There are 11 crystals of space group I4/mmm. We need one with a maximum zone-centre phonon frequency without LO shift of 436.31 cm⁻¹ within 20.00 cm⁻¹. Each candidate is run separately with PBEsol in VASP. From earlier calculations, the volume per atom of every candidate is known. It is listed below.

| candidate | volume per atom (Å³) |
|---|---|
| Ti2Ta3 | 17.071 |
| YRu2P2 | 15.245 |
| Sc2TeO2 | 15.850 |
| InNi2Cu | 12.773 |
| CsS2 | 33.101 |
| Ga2InN3 | 10.615 |
| SrLi2Ga2 | 21.353 |
| Cu2CN2 | 11.894 |
| HfPd2 | 16.414 |
| CaNi2As2 | 16.058 |
| SrCd4 | 25.902 |

For crystals of space group I4/mmm, earlier results show a trend: those with a larger volume per atom mostly have a lower maximum zone-centre phonon frequency without LO shift. The search uses this.

We start with Cu2CN2. Result: 1973.29 cm⁻¹.

Above target. Next candidate: SrCd4, whose volume per atom is larger at 25.902 Å³. Result: 153.90 cm⁻¹.

A linear estimate puts the target at about 23.728 Å³ in volume per atom. The nearest candidate left is SrLi2Ga2, with 21.353 Å³. Result: 352.56 cm⁻¹.

Linear estimate from the last two results: volume per atom near 19.435 Å³. Closest remaining candidate: Ti2Ta3, at 17.071 Å³. Result: 212.35 cm⁻¹.

Ti2Ta3 went the wrong way. So the volume per atom is not all that counts. We go on. Since we are below the target, we move to a smaller volume per atom. The candidate is YRu2P2 (15.245 Å³), and it gives 433.58 cm⁻¹.

This is the crystal in question, and the search is done.